To establish the biaxial strain in the (001) plane that gives Ge2SnN4 (Imma) a mean nearest-neighbour distance of 1.9529 Å, within 0.0010 Å, a series of r2SCAN+rVV10 calculations is run in the unnamed code. Calculations are available only at -2, -1, 0, +1 and +2 %.

A first calculation at +1 % yields 1.9597 Å.

So far the result is too high. It is known that stretching a crystal usually moves its atoms apart. The search therefore moves to 0 %, and the result there is 1.9534 Å.

This lies within the tolerance, and no further runs are required.